Among 12 films with (0001) faces, we seek one with an ionisation energy of 3.1 eV to within 0.2 eV, calculating the ionisation energy with SCAN in VASP 6.6.1 for one candidate at a time. Structural relaxation was carried out beforehand at the PBEsol level.

Earlier calculations provide the band gap for every candidate, as summarised in the following table.

| candidate | crystal structure | film | band gap (eV) |
|---|---|---|---|
| SnO2(0001) | P3_221 | 8.3 Å | 2.17 |
| AlCoO3(0001) | R-3 | 8.6 Å | 2.48 |
| CaMg2Bi2(0001) | P-3m1 | 22.8 Å | 0.81 |
| MgSnO3(0001) | R-3 | 18.8 Å | 3.47 |
| Al3InO6(0001) | – | 9 Å, In at the surface | 2.39 |
| Si3N4(0001) | P6_3/m | 4.4 Å | 1.52 |
| Al3GaO6(0001) | – | 9 Å, Ga at the surface | 4.51 |
| SiO2(0001) | P3_121 | 16.4 Å | 4.34 |
| Ge3N4(0001) | P6_3/m | 7.7 Å | 1.09 |
| ScAl3O6(0001) | – | 9 Å, Sc at the surface | 2.25 |
| Al2O3(0001) | – | 9 Å, Al at the surface | 5.60 |
| Li3Bi(0001) | P6_3/mmc | 4.2 Å | 1.09 |

Previous results for films with (0001) faces reveal a positive correlation: those with a larger band gap mostly exhibit a higher ionisation energy. This informs the order of evaluation.

The first candidate, Al3InO6(0001), gives an ionisation energy of 4.7 eV.

Since the result lies above the target, the next candidate should have a smaller band gap. The choice is Li3Bi(0001) (1.09 eV), giving 3.0 eV.

Agreement with 3.1 eV is achieved within the tolerance, identifying this crystal as the one sought.